The question for LiSbS2 (P2_1/m) is at which share of S replaced by Se its lattice parameter b reaches 5.6866 Å, within 0.0080 Å. We answer it with PW91 calculations in SIESTA. The setup allows runs at 0, 25, 50, 75 and 100 % only, and nothing in between.

Our first calculation was done at 0 %. It gives 5.5446 Å. The first run already used the setting at the end of the range, and its value came out too low. Only settings on one side remain, so the next run used 25 %, which gave 5.6576 Å. The change went the right way but fell short. Moving on to 50 % gives 5.6827 Å. The value is within the tolerance, and we stopped the search at this point, after three runs in total.

Here is the full list of runs described in this section, in the order in which they were carried out.

```
share replaced (%)   b (Å)
0                   5.5446
25                  5.6576
50                  5.6827
```